Setting the net spin moment per atom of Fe2Ni (I4/mmm) through the thickness of a film with (001) faces

At what thickness of a film with (001) faces does the net spin moment per atom of Fe2Ni (I4/mmm) come to 2.122 μB, within 0.009 μB? The runs below, done with PBE in GPAW, answer this. I should say that runs are possible at 5.5, 11.1, 16.6 and 22.2 Å and at nothing in between.

Starting at 11.1 Å, the result was 2.003 μB. This is below the target, but a single run doesn't show which way to move. A second run at 16.6 Å gave 1.958 μB.

Since the last step took the result further from the target, the next run was at 5.5 Å, in the opposite direction. It gave 2.127 μB. That meets the target within the tolerance, so there was no need to go further. In all, the search used three runs.